# Finding the pressure that gives Al2B2SbN3 (Amm2) a chosen lattice parameter a

Calculations with PBEsol in VASP 6.6.1 are used to find the pressure at which Al2B2SbN3 (Amm2) has a lattice parameter a of 2.9073 Å. A deviation of up to 0.0020 Å is accepted. The available settings are 0, 2, 4, 6 and 8 GPa, and no others can be run.

The first setting is 0 GPa, and it gives 2.9168 Å. So far the result is too high. It is known that pressure usually shortens the lattice parameters. This points to 4 GPa as the next setting, which gives 2.8977 Å. A straight line through the last two points crosses the target at about 2.0 GPa. Of the available settings, 2 GPa is nearest. It gives 2.9068 Å. This is within the tolerance. The search is complete.